Density of Ni6SbTe2 (I4mm) as a function of biaxial strain in the (110) plane

For Ni6SbTe2 (I4mm), the biaxial strain in the (110) plane is sought at which the density equals 8.90 g/cm³ to within 0.01 g/cm³. The runs are done with PET-MAD-S 1.6 in UPET. The available settings are limited to -1, 0, +1 and +2 %.

The run at +1 % comes first and gives 8.78 g/cm³.
It is known that stretching a crystal usually lowers its density. The value so far being too low, -1 % was chosen next and gave 8.93 g/cm³.
With the target between the values at -1 % and +1 %, the run at 0 % comes next and gives 8.86 g/cm³.
The target of 8.90 g/cm³ falls between the results of the neighbouring settings -1 % and 0 %. No setting lies between them, and neither result is within the tolerance. -1 % gives the closest value, 8.93 g/cm³. Linear interpolation estimates the crossing at about -0.6 %.